The task is to find which of 14 crystals with the zinc-blende structure has a lattice parameter a of 6.642 Å, within 0.070 Å. The lattice parameter a is calculated for one candidate at a time with PBE+rVV10L in VASP 6.6.1. To guide the choice, here is the mean atomic mass of every candidate, known before the search.

| candidate | mean atomic mass (u) |
|---|---|
| MoN | 55 |
| NbN | 53 |
| SiC | 20 |
| GaN | 42 |
| SnC | 65 |
| GaSb | 96 |
| InSb | 118 |
| BP | 21 |
| GaP | 50 |
| AlAs | 51 |
| SiGe | 50 |
| GaAs | 72 |
| TaC | 96 |
| InAs | 95 |

Earlier results for crystals with the zinc-blende structure show that those with a higher mean atomic mass mostly have a larger lattice parameter a. This guides which candidate to try next.

We start with NbN, which gives 4.781 Å. The result is below the target. We move to a crystal with a higher mean atomic mass, InSb at 118 u, and obtain 6.594 Å. Since this matches 6.642 Å within the tolerance, the search ends with this crystal.